# Searching crystals that contain gallium for a target effective electron mass

The aim is to identify one of 9 crystals that contain gallium with an effective electron mass of 0.262 mₑ, accurate to 0.010 mₑ, and PBE+D3(BJ) calculations in CP2K are carried out candidate by candidate.

The minimum direct gap of each candidate is known from earlier calculations and is listed in the following table.

| candidate | structure | minimum direct gap (eV) |
|---|---|---|
| GaInP2 | R3m | 0.622 |
| GaN | wurtzite | 1.745 |
| AlGaO3 | R3m | 1.864 |
| AlGa3P4 | R3m | 1.755 |
| AlGa3O6 | Cm | 2.612 |
| Ga2TeSe | Cm | 0.663 |
| AlGa2InO6 | R3 | 2.498 |
| Al3Ga3SbAs5 | Cm | 0.525 |
| AlGaCu2O4 | P-3m1 | 2.018 |

Since earlier results for crystals that contain gallium show that those with a larger minimum direct gap mostly have a larger effective electron mass, the minimum direct gap of each candidate offered a guide to where its effective electron mass would lie. The first candidate is Ga2TeSe, whose effective electron mass comes out as 0.228 mₑ. Too low a result leads next to GaN, whose minimum direct gap of 1.745 eV is larger, and the calculation gives 0.159 mₑ. That GaN moves the result away from the target shows the limits of the rule of thumb, since the minimum direct gap is not all that counts. Since the target is undershot, the next candidate is AlGa2InO6, whose minimum direct gap is larger at 2.498 eV, and it returns 0.240 mₑ. The value lies below the target, which points to a candidate whose minimum direct gap is larger. For AlGa3O6, with 2.612 eV, the result is 0.266 mₑ. As this result meets the target within the tolerance, this crystal is the one being looked for, and the search was complete after four runs.